### Choosing strain along [1-100] under uniaxial stress to set the density of PrCuO2 (R-3m)

The aim is to find the strain along [1-100] under uniaxial stress at which PrCuO2 (R-3m) has a density of 5.542 g/cm³, to within 0.005 g/cm³. I use PET-OMat-S in UPET. I can run calculations only at the following settings: -2, -1, 0 and +2 %.

Starting at 0 %, I get 5.502 g/cm³.

Result so far: too low. It is known that stretching a crystal usually lowers its density, which points to -2 %. That run gives 5.552 g/cm³.

The target lies between the results at -2 % and 0 %, so I run -1 %, between them. It gives 5.526 g/cm³.

I found no setting that works. The target of 5.542 g/cm³ lies between the results for -2 % and -1 %, which are neighbours in the list, yet both miss the tolerance. Closest: -2 %, with 5.552 g/cm³. Linear interpolation puts the target near -1.6 %.